We sought the pressure at which the density of ZrHfSnO6 (P3m1) reaches 8.094 g/cm³, within 0.010 g/cm³, using PBE calculations in VASP. Only the settings 0, 2.5, 5 and 7.5 GPa are accessible in the present set of runs.

Our initial setting of 5 GPa gives 8.186 g/cm³. At this stage the result was too high. It is known that pressure raises the density, so 2.5 GPa was chosen next, giving 8.100 g/cm³. No further settings were tried, as this value falls within the tolerance. The search thus required two runs.